Screening crystals of space group P2_1/m for a wanted value of volume per atom

I want to find, among 14 crystals of space group P2_1/m, one with a volume per atom of 17.2 Å³ within 0.6 Å³. Each candidate is calculated separately with PET-MAD-S 1.6 in UPET.

The table lists the mean atomic mass, which I already have for all candidates.

| candidate | mean atomic mass (u) |
|---|---|
| HfGe2N4 | 54.25 |
| Si5Sn | 43.19 |
| BaSrZn2N2F2 | 52.72 |
| SiSn2N4 | 45.93 |
| CsPH2O4 | 28.74 |
| TiMo | 71.91 |
| HfVSi2 | 71.40 |
| Ba2BrClF2 | 71.34 |
| SrSeO3 | 42.92 |
| Zr2HfN3 | 67.16 |
| Zr2N2O | 45.29 |
| ZrTiO4 | 33.85 |
| BiSb | 165.37 |
| SrAgBiSe3 | 106.90 |

Among crystals of space group P2_1/m, a higher mean atomic mass has mostly gone with a larger volume per atom in earlier results, and this guides my choice.

For Zr2HfN3, my first candidate, I obtain 12.0 Å³. Too low. I move to a higher mean atomic mass and choose SrAgBiSe3 (106.90 u), which gives 27.6 Å³. The straight line through the last two results crosses the target at a mean atomic mass of about 80.41 u. I therefore calculate TiMo (71.91 u), which gives 16.1 Å³. Answer: no match found. Going by the results so far and the rule I followed, the mean atomic mass of the wanted crystal should lie between 71.91 u and 106.90 u. No untried candidate falls in this interval. The nearest value came from TiMo, with 16.1 Å³.